Using SevenNet-l3i5 in SevenNet, the density is calculated for candidates from 13 crystals that contain oxygen in turn until one lies within 0.20 g/cm³ of 2.37 g/cm³.

The mean atomic mass is already known for every candidate and is listed below.

```
candidate           mean atomic mass (u)
Zn3TeO6 (R3)                        42.0
Sr2HfNbO6 (P4/mmm)                  54.3
InBiO2 (P6_3/mmc)                   88.9
HfO2 (P4_2/nmc)                     70.2
TiGeO4 (P312)                       30.7
HfO2 (P4_2/mnm)                     70.2
Ca5Zn2O7 (C2/m)                     31.7
MgHfAl2O6 (Imm2)                    35.3
GaCuSO (P3m1)                       45.3
Sc2AlRuO6 (P4/mmm)                  31.4
Sr4TiRuO8 (Cmmm)                    44.8
TiGe2SnO6 (Pmm2)                    40.8
BaCaRu2O6 (P4/mmm)                  47.6
```

Earlier results for crystals that contain oxygen show that those with a higher mean atomic mass mostly have a higher density. This guides the choice of the next candidate.

The search starts with HfO2 (P4_2/mnm), which gives 9.16 g/cm³. The value exceeds the target, so the search moves to a lower mean atomic mass. TiGeO4, at 30.7 u, gives 2.29 g/cm³. This crystal meets the target, which ends the search.